The question considered is which biaxial strain in the (001) plane brings the density of CsClO3 (Pnma) to 3.14 g/cm³, with a tolerance of 0.01 g/cm³. It is answered by PBEsol calculations in VASP. The search is restricted to the computed settings, namely 0, +1.2, +2.4 and +3.6 %.

The run at 0 %, the first of the series, gives 3.26 g/cm³. As stretching a crystal usually lowers its density, and the value obtained so far was too high, the search continued with +2.4 %. The result was 3.18 g/cm³. A straight line through the last two runs reaches the target at about +3.6 %. The nearest available setting is +3.6 %, which gives 3.14 g/cm³. This value lies within the tolerance of the target, and the search stops after three runs.

The runs described above are listed in the table below in the order in which they were carried out.

```json
[
  {"strain (%)": 0, "density (g/cm³)": 3.26},
  {"strain (%)": 2.4, "density (g/cm³)": 3.18},
  {"strain (%)": 3.6, "density (g/cm³)": 3.14}
]
```